**Screening crystals that contain carbon for a chosen density**

The target is a density of 7.1 g/cm³, within 0.4 g/cm³, among 10 crystals that contain carbon. Each candidate is calculated separately with PBEsol in Quantum ESPRESSO. Known values of mean atomic mass for the candidates:

| candidate | structure | mean atomic mass (u) |
|---|---|---|
| In4C3 | R-3m | 70.76 |
| V2C | Pbcn | 37.96 |
| TaNbC2 | P3m1 | 74.47 |
| Ta3W2C5 | C2/m | 97.06 |
| Si2SnCO8 | Pmmm | 26.24 |
| SrHg2CO | P3m1 | 103.36 |
| HfTa3CN3 | Pm-3m | 96.92 |
| PtSiC | half-Heusler | 78.39 |
| MgScGaC2 | P-4m2 | 32.60 |
| ZrRu3C | Pm-3m | 81.29 |

For crystals that contain carbon, earlier results link a higher mean atomic mass to a higher density in most cases, which guides the choice of candidate.

The first result, for SrHg2CO, is 9.3 g/cm³. The value is too high, so ZrRu3C is tried next for its lower mean atomic mass of 81.29 u. It gives 10.2 g/cm³. Against the rule of thumb, ZrRu3C moved the result away from the target. The mean atomic mass alone does not decide, and the search continues. To bring the value down toward the target, we move to a lower mean atomic mass with In4C3, whose mean atomic mass is 70.76 u. Its result is 7.1 g/cm³. That meets the target of 7.1 g/cm³, and the search stops after three runs.